# Tuning the surface energy of SnSe (rock salt) by thickness of a film with (110) faces

This page records a search for the thickness of a film with (110) faces that brings the surface energy of SnSe (rock salt) to 0.362 J/m² (tolerance 0.009 J/m²), using PET-OMat-S as implemented in UPET. The available settings are limited to 6.4, 10.6, 14.9 and 19.2 Å.

The value obtained at 6.4 Å, the starting point, is 0.457 J/m². With the first run at the outermost setting and its value too high, only settings on the opposite side are left to consider. The next run, at 10.6 Å, gives 0.361 J/m². As this lies within the tolerance around the target value, 0.362 J/m², the search stops here after two runs.